Using PBE+D3(BJ) in the unnamed code, we look for the biaxial strain in the (100) plane at which Bi2Sb4Te7Se2 (Cm) reaches a density of 7.12 g/cm³, allowing a deviation of 0.03 g/cm³. It is worth keeping in mind that the runs are limited to a fixed set of settings, namely -3, -1.5, 0, +1.5 and +3 %.

The search begins at 0 %, where the value is 6.97 g/cm³. As stretching a crystal usually lowers its density, and the present value is too low, the search moves towards -3 %. With this setting we obtain 7.28 g/cm³. A straight line through the last two runs reaches the target at about -1.5 %. The nearest setting available is -1.5 %, which gives 7.13 g/cm³. This result is close enough to the target of 7.12 g/cm³, and the search stops after three runs.